# Searching crystals that contain sodium for a wanted density

Among 13 crystals that contain sodium, we looked for one with a density of 1.99 g/cm³, within 0.10 g/cm³. The density was calculated with r2SCAN+rVV10 in the unnamed code, candidate by candidate. Each candidate came with a known mean atomic mass, shown below.

| candidate | structure | mean atomic mass (u) |
|---|---|---|
| NaMgF3 | Cmcm | 20.9 |
| NaAgSe | P4/nmm | 69.9 |
| Na2Li4MnCl8 | I4/mmm | 27.5 |
| Na2Nb4O11 | C2/m | 34.9 |
| NaCNO | Cm | 16.3 |
| NaSr2LaTi4O12 | P-42m | 36.0 |
| Na2WO4 | spinel | 42.0 |
| Na3LiAgBr2Cl3 | Imm2 | 45.0 |
| NaLiTaNbO6 | R3 | 40.0 |
| KNaLi6Pb2O8 | P1 | 35.9 |
| NaF | rock salt | 21.0 |
| KNaMnCl6 | P312 | 36.6 |
| NaCuSe | P4/nmm | 55.2 |

For crystals that contain sodium, earlier data linked mean atomic mass and density. A higher mean atomic mass mostly came with a higher density. That guided which candidate we tried. The search began with KNaLi6Pb2O8, which gave 5.07 g/cm³. Above the target. A crystal with a lower mean atomic mass was needed. We took NaCNO (16.3 u), which gave 2.02 g/cm³. This was the one. It met the target of 1.99 g/cm³, and the search ended after two runs.